What share of Ga replaced by Sc brings the mean nearest-neighbour distance of Ga2InN3 (Cm) to 2.16 Å? We accept anything within 0.01 Å and find it with MACE-MPA-0 calculations in MACE 0.3.16. The settings we can run are 0, 25, 50, 75 and 100 %, and those are the only ones available to us.

A first run at 50 % gives 2.03 Å.
The result is too low, and we need a second point to know which way to move. At 100 % we get 2.16 Å.
This is close enough to 2.16 Å, and we can stop after two runs.